The density of CaVO3 (cubic perovskite) depends on the pressure. Using CHGNet 0.3.0 in the chgnet package, we search for the setting that brings it to 4.222 g/cm³, within 0.010 g/cm³. Only the settings 0, 3, 6, 9 and 12 GPa can be used in the calculations.

At 0 GPa, the calculation yields 4.051 g/cm³. It is known that pressure raises the density. With the present value too low, the search therefore continues with 6 GPa, and the result is 4.173 g/cm³. The last two runs suggest, by a linear estimate, a setting of about 8.4 GPa. The closest one available is 9 GPa, and it yields 4.218 g/cm³. This result lies within the tolerance of the target, and the search ends here.